This search looked for the thickness of a film with (100) faces that brought the net spin moment per atom of FeNi (Pmmn) to 1.80 μB, within 0.01 μB, using PBEsol calculations in GPAW 26.7.0. No runs were possible at settings other than 3.8, 5, 6.3 and 7.5 Å.

At 7.5 Å, the first result was 1.68 μB. Starting from an extreme setting gave a value that was too low. With every remaining setting on one side, 6.3 Å was tried next, and the result was 1.73 μB. Continuing the same way, the next run was made at 5 Å, giving 1.78 μB. This moved toward the target without reaching it, so the search continued in the same direction to 3.8 Å, which gave 1.80 μB. The result matched the target of 1.80 μB within the tolerance, and no further runs were made.